In this exercise we look for the strain along [100] under uniaxial stress at which Al2Ga2B3As7 (I-4m2) has a transverse strain of 0.196 %, within 0.040 %. The calculations are done with PET-MAD-S 1.6 in UPET. Runs are available only at -2.4, -1.2, +1.2 and +2.4 %, and no intermediate settings may be used.

We begin at -2.4 % and obtain 0.439 %. So far the value is too high. Since a crystal that is stretched in one direction usually shrinks across it, the next setting should lie on the side that corrects this, and we therefore try -1.2 %, which gives 0.211 %. This falls within the tolerance, and with it the search ends after two runs in all.